I want the volume per atom of Ba2TiTaO6 (P4/mmm) to come to 12.70 Å³, within 0.03 Å³, and I search for the biaxial strain in the (001) plane that achieves this with PBEsol calculations in VASP 6.6.1. You can choose among -3, -2, -1 and 0 %, since these are the settings at which runs can be done.

I begin with −1 %, which yields 13.02 Å³.

With the value too high, I look at what we know: stretching a crystal usually gives it more volume. This points me to −3 %, and that run gives 12.68 Å³.

That is close enough to 12.70 Å³, and the search ends.

By interpolation between runs, the setting for exactly 12.70 Å³ is about −2.88 %.